Looking through crystals that contain zirconium for a suitable density

There are 12 crystals that contain zirconium to choose from, and the one wanted has a density of 9.81 g/cm³, to within 0.20 g/cm³. Its density is found by calculations with LDA in SIESTA, done for one candidate after another.

The following table gives the mean atomic mass of all candidates, which is known beforehand.

```
candidate      structure  mean atomic mass (u)
ZrC          zinc blende                 51.62
ZrHfTe2SeS            Pm                105.99
ZrWO5               I4mm                 50.72
Cs2ZrI5Br           I4mm                119.05
ZrZnAg2          Heusler                 93.09
CaZrTiPbO6           I-4                 48.24
ZrS2                Pa-3                 51.78
Zr3Ta3Ge2C4         P3m1                 84.15
MgZr3              Pm-3n                 74.49
ZrC            rock salt                 51.62
Zr2HfTiO8             Pm                 44.73
Zr3Au              Pm-3n                117.66
```

For crystals that contain zirconium, previous calculations suggest that a higher mean atomic mass usually goes together with a higher density. The search made use of this trend. For the first candidate, ZrC (zinc blende), the calculated density is 5.43 g/cm³. The value is too low. The next choice is therefore Zr3Au, which has a higher mean atomic mass of 117.66 u, and its result is 9.89 g/cm³. This is within the tolerance of the target, so this crystal is the one that was looked for.